Here we search for the pressure that brings the effective hole mass of CaCN2 (R-3m) to 0.825 mₑ, to within 0.004 mₑ. Each trial is a calculation with r2SCAN in VASP. Only 0, 2, 4, 6 and 8 GPa are available as settings for the runs, and any answer must be chosen from among them.

A first run at 0 GPa gives us 0.872 mₑ.

Since the first run sat at the edge of the available settings and its value was too high, all remaining candidates lie on one side. Of these, 4 GPa comes next, and it gives 0.825 mₑ. This is close enough to 0.825 mₑ to count as a match, so no further runs are needed. In total we made two runs.